Lattice parameter a of BaAl2SnO6 (P4/mmm) as a function of pressure

For BaAl2SnO6 (P4/mmm), the pressure is varied until the lattice parameter a is within 0.0050 Å of 3.7246 Å. The runs use PET-OMAD-S in UPET 0.3.1. No runs can be made at settings other than 0, 4, 8, 12 and 16 GPa.

The initial run is at 8 GPa. It gives 3.7476 Å. The value so far is too high. Since pressure usually shortens the lattice parameters, the next setting is 16 GPa, which gives 3.7034 Å. A linear estimate based on the last two runs gives roughly 12.2 GPa. The next run uses 12 GPa, nearest to that, and yields 3.7245 Å. The value falls inside the tolerance, which ends the search.

The following table gives every run described above, in chronological order.

```
pressure (GPa)   a (Å)
8               3.7476
16              3.7034
12              3.7245
```